How the density of BaZrSeO2 (P4/mmm) responds to pressure

The aim is to find the pressure at which the density of BaZrSeO2 (P4/mmm) reaches 5.94 g/cm³, within 0.03 g/cm³. Calculations with PBEsol in the unnamed plane-wave code answer this. The set of possible settings was limited to 0, 2.5, 5 and 10 GPa.

The first run, at 10 GPa, gives 6.34 g/cm³. The result so far is too high. It is known that pressure raises the density. The next run therefore uses 5 GPa. It gives 6.12 g/cm³.

A linear estimate from the last two points puts the target near 0.9 GPa. We run at 0 GPa, the closest setting available. The result is 5.85 g/cm³. Fitting a straight line to the last two runs points to about 1.7 GPa. We take 2.5 GPa as the nearest option. The result is 5.99 g/cm³. Neither 0 GPa nor 2.5 GPa gives a result within the tolerance. Their results lie on opposite sides of the target of 5.94 g/cm³. The closest value is 5.99 g/cm³, from 2.5 GPa. Linear interpolation between them gives approximately 1.6 GPa.